Which of the crystals of two elements has the wanted band gap

Which of 10 crystals of two elements has a band gap of 1.0 eV, within 0.1 eV? To find out, we calculate the band gap with AM05+SOC in VASP 6.6.1 for one candidate after another. The crystal structures were relaxed beforehand with a different method, PBEsol.

The following table lists the known mean atomic mass of each candidate.

| candidate | structure | mean atomic mass (u) |
|---|---|---|
| TaN | WC type | 97.48 |
| YC2 | I4/mmm | 37.64 |
| CaC2 | I4/mmm | 21.37 |
| NaF | rock salt | 20.99 |
| LuC2 | I4/mmm | 66.33 |
| Sn3As2 | Pn-3m | 101.19 |
| SnC | P6_3mc | 65.36 |
| LaC2 | I4/mmm | 54.31 |
| SiC | P6_3mc | 20.05 |
| NaH | rock salt | 12.00 |

We rely on a trend seen in earlier results for crystals of two elements. Those with a higher mean atomic mass mostly have a smaller band gap.

1. The first candidate is LaC2, whose band gap comes out at 0.0 eV.
2. Too low. Moving to a lower mean atomic mass, the search takes CaC2, at 21.37 u, which returns 1.1 eV.

This crystal is the one the search was for. It took two runs to find it.